# Locating a required minimum direct gap among crystals of space group Fm-3m

This search aims to identify, among 12 crystals of space group Fm-3m, one whose minimum direct gap equals 7.2 eV within 0.1 eV. The minimum direct gap of each candidate is computed individually with AM05 in SIESTA. For all candidates, the mean atomic mass is available beforehand, as listed below.

| candidate | mean atomic mass (u) |
|---|---|
| K2TaSbO6 | 47.69 |
| K2PtCl6 | 54.00 |
| Ca2TiSnO6 | 34.27 |
| Mg2TaAlO6 | 35.25 |
| Ba2LaTaO6 | 69.05 |
| NaLaZr2O6 | 44.03 |
| K2InBiI6 | 116.34 |
| NaSbF6 | 32.34 |
| NaAsF6 | 26.49 |
| Cs2PtF6 | 63.88 |
| NaPF6 | 20.99 |
| Ba2ZrTiO6 | 50.97 |

In earlier results for crystals of space group Fm-3m, the mean atomic masses and minimum direct gaps mostly move in opposite directions: a higher mean atomic mass goes with a smaller minimum direct gap. The search draws on this.

1. Beginning with Mg2TaAlO6, the calculation yields a minimum direct gap of 1.7 eV.
2. To bring the result up, a candidate with a lower mean atomic mass is needed. The next calculation is for NaPF6, with a mean atomic mass of 20.99 u, and gives 7.2 eV.

This satisfies the tolerance, so the crystal is the one sought. The search required two runs in total.